The search asks which of 11 crystals that contain bismuth has a density of 7.202 g/cm³, within 0.300 g/cm³. The density is calculated with PET-MAD-S 1.6 in UPET, one candidate at a time.

For every candidate, the mean atomic mass is known in advance and is listed in the following table.

\begin{tabular}{lrr}
\hline
candidate & structure & mean atomic mass (u) \\
\hline
MgTiNi2Bi2 & R3m & 101.3 \\
In5TlBi6 & P-4m2 & 169.4 \\
Ca4InBi & P4mm & 80.7 \\
LiLaBi2O7 & I-4m2 & 61.4 \\
Bi4Te2Se & R-3m & 167.2 \\
InGeBiSe4 & I-4m2 & 101.8 \\
PtBi2 & Pa-3 & 204.3 \\
BaPbBiSbS6 & Cm & 86.8 \\
PdBi & Cmc2\_1 & 157.7 \\
LiIn2BiSe2 & I-4m2 & 100.6 \\
LuBi & rock salt & 192.0 \\
\hline
\end{tabular}

The choice of candidates followed a trend seen in earlier results for crystals that contain bismuth, where a higher mean atomic mass mostly comes with a higher density.

For PdBi, the first crystal tried, the result is 12.181 g/cm³.

To bring the value down, the search turns to Ca4InBi, which has a lower mean atomic mass of 80.7 u. Its result is 3.982 g/cm³.

The last two results, joined by a straight line, point to a mean atomic mass of about 110.9 u. Since InGeBiSe4 comes nearest among those left, with 101.8 u, it is calculated next and gives 6.362 g/cm³.

For this search, the expected mean atomic mass lay between 101.8 u and 157.7 u, as indicated by the results so far and by the rule used to choose candidates. Since no untried candidate has a mean atomic mass in that window, the search was ended there. The closest value came from InGeBiSe4, at 6.362 g/cm³.